### Finding a crystal with a set density among crystals that contain tellurium

The question was which of 15 crystals that contain tellurium has a density of 3.9 g/cm³, within 0.1 g/cm³. We calculated the density for one candidate at a time with PET-OMat-S in UPET 0.3.1. Each candidate's mean atomic mass was available before the search:

| candidate | mean atomic mass (u) |
|---|---|
| MnNiTe2 (R-3m) | 92.2 |
| MgCd5Te5Se (Cm) | 108.6 |
| AlInCdTe2S2 (C2) | 81.9 |
| KYTeS (R3m) | 71.9 |
| MgCd3Te4 (P-43m) | 109.0 |
| AlInCu2Te4 (I-4) | 97.4 |
| Sn3TeSe2 (I4/mmm) | 106.9 |
| BiSb3Te5Se (Cm) | 129.1 |
| Zn2HgTe3 (I2_12_12_1) | 119.0 |
| ZnCdTeSe (R3m) | 96.1 |
| MgZnTeSe (R3m) | 74.1 |
| Na6SiTe (P-6m2) | 36.7 |
| ZrGeTe (P4/nmm) | 97.2 |
| ZnCd4HgTe6 (Pm) | 123.4 |
| Cd2Sn2TeSe3 (Pmmm) | 103.3 |

Earlier results for crystals that contain tellurium showed that those with a higher mean atomic mass mostly have a higher density. This guided the choice of candidates.

The first candidate was Sn3TeSe2, and its density came out as 6.0 g/cm³. This was too high, so a crystal with a lower mean atomic mass came next: KYTeS, whose mean atomic mass is 71.9 u. It gave 3.9 g/cm³. The result was within the tolerance, and the search ended with this crystal.